Which of 12 crystals that contain calcium has a transverse speed of sound of 3.840 km/s, within 0.070 km/s? We calculate the transverse speed of sound for one candidate at a time with PBEsol in the unnamed plane-wave code.

The table below shows the mean nearest-neighbour distance of each candidate, as found in earlier calculations.

| candidate | structure | mean nearest-neighbour distance (Å) |
|---|---|---|
| CaLi | CsCl type | 3.412 |
| Ca2TiMn2O8 | C2/m | 1.948 |
| CaCuBi | half-Heusler | 2.848 |
| Ca2Ir2O5 | Pbam | 2.046 |
| CaIn2O4 | spinel | 2.202 |
| CaGaAsO | P6_3mc | 2.124 |
| SrCaSb | I4/mmm | 3.308 |
| SrCaAu4O8 | I-4 | 2.072 |
| CaRuO3 | Cmcm | 2.044 |
| Ba2CaTi3O9 | P-3m1 | 2.122 |
| CaCu2SiSeS3 | Cm | 2.255 |
| CaCuBi | P6_3mc | 2.820 |

A guide for crystals that contain calcium: when the mean nearest-neighbour distance is larger, the transverse speed of sound is mostly lower. Earlier results show this.

1. First comes SrCaAu4O8, with a result of 2.245 km/s.
2. This lies below the target. We move to a smaller mean nearest-neighbour distance and pick Ca2TiMn2O8 (1.948 Å). It gives 3.906 km/s.

This is the crystal we looked for.